## Strain along [110] under uniaxial stress and the volume per atom of Li3Sb (Fm-3m)

For Li3Sb (Fm-3m), the question was at which strain along [110] under uniaxial stress its volume per atom would equal 17.54 Å³, within 0.02 Å³. It was answered with MACE-MPA-0 calculations run in MACE. Only -1.6, -0.8, 0, +0.8 and +1.6 % were available as settings for the runs.

The first run, at 0 %, gave 17.64 Å³.

The last value was too high. The next setting, −0.8 %, was taken from the side indicated by the fact that stretching a crystal usually gives it more volume, and the run gave 17.55 Å³. The result matched the target of 17.54 Å³ within the tolerance, and no further runs were made.